Search among crystals that contain zinc for a target band gap

Among 13 crystals that contain zinc, one with a band gap of 1.142 eV within 0.080 eV is sought. PBE+D3(BJ) calculations in CP2K 2026.2 treat one candidate at a time. Structures used here come from an earlier relaxation with PBEsol. Each candidate with its known mean atomic mass:

```
candidate,structure,mean atomic mass (u)
ZnGaTlO4,R3m,58
ZnS,wurtzite,49
ZnSe,wurtzite,72
Zn2HgSe3,Imm2,95
ZnAg3,Imm2,97
Zn2SeS,P2,60
MgZn2TeSe2,P3m1,73
Zn2SiSnO6,R3,37
MgZn2Cd2O5,Cm,46
ZnGeN2,P2_1/c,42
Mg2Zn2Te3S,Pm,74
MgZnO2,R-3m,30
MgZn3CdS5,R3m,49
```

Among crystals that contain zinc, a higher mean atomic mass has mostly gone with a smaller band gap in earlier results. The choice of the next candidate relies on this, within crystals that contain zinc only. A first calculation for Zn2HgSe3 yields 0.377 eV. Below target, so a lower mean atomic mass is needed. MgZn2TeSe2, at 73 u, gives 0.845 eV. This is too low, so a crystal with a lower mean atomic mass is next: Zn2SeS, with 60 u. It gives 1.145 eV. The search stops here, since this crystal meets the target. Total: three runs.